The aim here is to find which of 13 crystals that contain sulfur has a minimum direct gap of 0.434 eV within 0.100 eV, calculating the minimum direct gap with HSE06 in VASP for one candidate at a time. Each structure entered these calculations after a prior relaxation with r2SCAN. The following table gives the known mean atomic mass of each candidate.

```
candidate	structure	mean atomic mass (u)
La2HfS2N2	P-6m2	78.35
Zn3CdS4	Pmm2	54.60
Li3SbS3	R-3	34.11
HfZnCu2S4	I-4	62.40
In3CuSb2S2	P-4m2	89.46
K3AsS4	I-42m	40.06
VCu3Se2S2	Cmm2	57.96
MgSnPbS3	P3m1	74.40
Ca3GeS	Pnma	44.98
Cd3Se2S	Immm	87.87
CdPbSeS	Pmm2	107.66
Sn2Pb3S5	C2/m	101.93
Zr2Sn2SeS7	Cm	60.27
```

Among crystals that contain sulfur, a higher mean atomic mass has mostly gone along with a smaller minimum direct gap in earlier results, which served as a guide in this search.

For K3AsS4, the first candidate, the calculated minimum direct gap is 3.482 eV.

The value is too high, which points to a crystal with a higher mean atomic mass, and Sn2Pb3S5, whose mean atomic mass is 101.93 u, yields 0.292 eV.

Since the result lies below the target, the next candidate has a lower mean atomic mass. It is In3CuSb2S2, at 89.46 u, and it gives 0.202 eV.

The value for In3CuSb2S2 runs counter to the rule of thumb and moves away from the target, so the mean atomic mass alone does not settle the matter, and the search continues. To raise the value, the search moves to a lower mean atomic mass and takes Cd3Se2S (87.87 u), which gives 0.439 eV.

That matches 0.434 eV within the tolerance, so this crystal is the one being looked for.